Crystals that contain silver: picking a crystal by its Young's modulus

We search 12 crystals that contain silver for a Young's modulus of 31.8 GPa within 3.0 GPa, computing one candidate at a time with PBEsol in CP2K.

We start from known values. The next table gives the volume per atom of each candidate from earlier work.

```
candidate           volume per atom (Å³)
AlAgTe2 (P3m1)                    26.763
Ni2AgSn (Heusler)                 14.525
Rb3AgCl4 (Pm-3m)                  31.550
AgPb3 (Cu3Au type)                27.876
LiAg (CsCl type)                  15.052
CdCuAgSiS4 (I-4)                  20.245
ZrAg (P4/mmm)                     19.090
LiTa2AgO6 (R3)                    11.371
CrAgS2 (P-3m1)                    16.598
AgAuPb2 (Heusler)                 23.890
YAgS2 (R-3m)                      20.409
K4Ag2BiAs (Amm2)                  32.406
```

Among crystals that contain silver, those with a larger volume per atom mostly have a lower Young's modulus in earlier results, and this guides our choice.

1. The first candidate is ZrAg, and its Young's modulus comes out as 97.8 GPa.
2. Too high, so you choose AgPb3, whose volume per atom is larger at 27.876 Å³. The calculation gives 31.4 GPa.

That matches the target of 31.8 GPa, and the search ends after two runs.